Screening crystals of space group P3m1 for a target mean nearest-neighbour distance

The search covers 16 crystals of space group P3m1, with the goal of a mean nearest-neighbour distance of 1.996 Å within 0.030 Å. One candidate at a time is calculated with PBEsol, run in VASP.

The mean atomic mass is already known for each candidate and is listed in the following table.

```
candidate,mean atomic mass (u)
LaFe3O6,40.24
Zn3SnO4,47.36
TiSi4C5,22.03
Y6AlGaN8,46.39
YAl4InN6,32.97
Zn4Hg2TeSe5,98.76
GaAl3As4,56.29
Al6Pt3Rh,85.00
GaInSb2,107.02
Mg2HgTe3,105.33
Y2Sc3InN6,42.63
Zn3TeSe2,80.28
In2AsN,79.64
BeSnSeS,59.69
AlAsN2,32.48
HfNb5CN5,60.42
```

Previous work on crystals of space group P3m1 indicates that a higher mean atomic mass usually accompanies a larger mean nearest-neighbour distance. This relation helps decide which candidate to try next.

The search starts with HfNb5CN5. Its calculated mean nearest-neighbour distance is 2.190 Å.

To bring the value down toward the target, we move to a lower mean atomic mass with Y2Sc3InN6, whose mean atomic mass is 42.63 u. Its result is 2.295 Å.

The calculation for Y2Sc3InN6 did not follow the rule of thumb, as its result lies further from the target. The mean atomic mass is thus only a rough guide, and the search proceeds. To bring the value down toward the target, we move to a lower mean atomic mass with TiSi4C5, whose mean atomic mass is 22.03 u. Its result is 1.901 Å.

Joining the last two results with a straight line points to a mean atomic mass of about 27.00 u. Among those still untried, AlAsN2 (32.48 u) is nearest, and its result is 1.916 Å.

As the result falls short of the target, we turn to a crystal with a higher mean atomic mass, namely LaFe3O6 (40.24 u), which yields 1.999 Å.

That value is close enough to the target of 1.996 Å, so this crystal is the one sought.